The aim is a volume per atom of 10.497 Å³ for ScTaSi2O8 (I-4m2), within 0.010 Å³, by changing the biaxial strain in the (110) plane. Each setting was calculated with PBEsol, using GPAW. One thing to be aware of is that the setting cannot be varied freely. Runs are possible at -0.75, 0, +0.75 and +1.5 % and at no other values.

A first run at 0 % gives 10.428 Å³. The current result is too low, and stretching a crystal usually gives it more volume. Putting those two together, the next setting to try was +1.5 %. It gave 10.564 Å³. If the value changed linearly, the target would be reached near +0.76 %. So the next run is at +0.75 %, the nearest setting available, giving 10.499 Å³. This is close enough to the target of 10.497 Å³, and the search ends after three runs.